### Dependence of the mean nearest-neighbour distance of AlGa5N6 (Cm) on the share of N replaced by P

The aim is to find the share of N replaced by P at which the mean nearest-neighbour distance of AlGa5N6 (Cm) reaches 1.9414 Å, within 0.0200 Å. Calculations with PBE in CP2K are used to answer this. Calculations are available only at the settings 0, 16.7, 50, 83.3 and 100 %.

The initial run is made at 50 % and gives 2.0759 Å. Since the result is too high and its dependence on the setting is not yet known, a second calculation is made at 0 %, giving 1.9509 Å. The result falls within the tolerance, which ends the search after two runs.